### Pressure as a route to a target lattice parameter b in FeNi2Ir (Pmm2)

Which pressure gives FeNi2Ir (Pmm2) a lattice parameter b of 3.6785 Å, within 0.0030 Å, is determined here by calculations with PBE in VASP 6.6.1. Runs could be performed at 0, 3, 6 and 12 GPa and at no other settings.

Starting at 3 GPa, the value obtained is 3.6646 Å. Here the value was too low, and pressure usually shortens the lattice parameters. The next setting chosen on that basis was 0 GPa, giving 3.6795 Å. The result falls within the tolerance, which concluded the search. By interpolation, the value would be exactly 3.6785 Å at about 0.20 GPa.